Find, with PBEsol in Quantum ESPRESSO, the biaxial strain in the (001) plane that gives In2PO5 (P-1) a band gap of 2.317 eV within 0.010 eV. Runs are possible only at -1.5, -1, -0.5 and 0 %.

Start at 0 %, which gives 2.246 eV. Since the first run, at an end setting, already gave a value that is too low, only one side is left. Next: -0.5 %, giving 2.323 eV. This is within the tolerance of the target, so the search ends. Interpolated, the value 2.317 eV itself lies at about -0.461 %.